## Search over biaxial strain in the (100) plane for the minimum direct gap of MgGeN2 (Pna2_1)

Calculations with r2SCAN in VASP 6.6.1 were used to find the biaxial strain in the (100) plane at which the minimum direct gap of MgGeN2 (Pna2_1) came to 3.31 eV, to within 0.02 eV. The geometries used here came from an earlier relaxation with LDA. Runs were available for 0, +1, +2 and +3 %, and only for these.

At 0 %, the starting point, the result was 3.55 eV. With the first run at the end of the range and its value too high, only one direction was left to search. The run at +1 % followed and returned 3.48 eV. The straight line through the last two points crossed the target at about +3.4 %. At +3 %, the nearest setting, the result was 3.15 eV. From the last two runs, a linear estimate placed the target near +2.0 %. Since +2 % was the closest available setting, it was used, giving 3.32 eV. The result lay within the tolerance of the target, so no further runs were made.